At which share of As replaced by P does the longitudinal speed of sound of In2CdSnAs4 (I-42m) come to 4.32 km/s, within 0.04 km/s? Calculations with PBEsol in VASP answer this. Runs are possible at 0, 25, 50, 75 and 100 % and at no other setting.

The search begins at 100 %. The result is 4.73 km/s.

The starting setting sat at the edge of what is available, and the value it produced is too high. That leaves only settings on one side. Running 50 % next gives 4.30 km/s. This is within the tolerance, so the search ends here after two runs.